The search covers 11 lithium-doped crystals, looking for a change in volume per atom of 2.1 % with a tolerance of 0.1 %. Each candidate is calculated separately with PET-OMat-S+D3(BJ) in UPET.

Values of the distance to the site's neighbours, known from earlier calculations, are given for each candidate in the table below.

```
candidate,crystal structure,defect,mean distance to neighbours (Å)
ZnGeN2,R-3m,"Li-doped, cell of 28 atoms",2.238
MgZnO2,P4/mmm,"Li-doped, −1.5% biaxial strain in the (001) plane, cell of 32 atoms",2.121
SiC,zinc blende,"Li-doped, cell of 54 atoms",2.055
ZnCd3S4,P-43m,"Li-doped, cell of 32 atoms",2.387
MgZn3O4,P3m1,"Li-doped, −2% biaxial strain in the (0001) plane, cell of 32 atoms",1.942
BeO,P4_2/mnm,"Li-doped, cell of 32 atoms",1.829
ZnCdHgS3,C2,"Li-doped, cell of 24 atoms",2.462
AlN,wurtzite,"Li-doped, cell of 72 atoms",2.014
S,P3_221,"Li-doped, cell of 27 atoms",2.463
MgS,P6_3mc,"Li-doped, cell of 48 atoms",2.401
ZnBe3O4,I-42m,"Li-doped, +0.5% biaxial strain in the (001) plane, cell of 40 atoms",1.849
```

The choice is guided by earlier results for lithium-doped crystals: in these, a larger distance to the site's neighbours mostly comes with a smaller change in volume per atom.

For Li-doped ZnBe3O4, the first candidate, the result is 1.9 %.

With the result below the target, the search moves to a smaller distance to the site's neighbours and takes Li-doped BeO (1.829 Å), which gives 2.1 %.

With this result the crystal sought is found, and no further candidates are examined.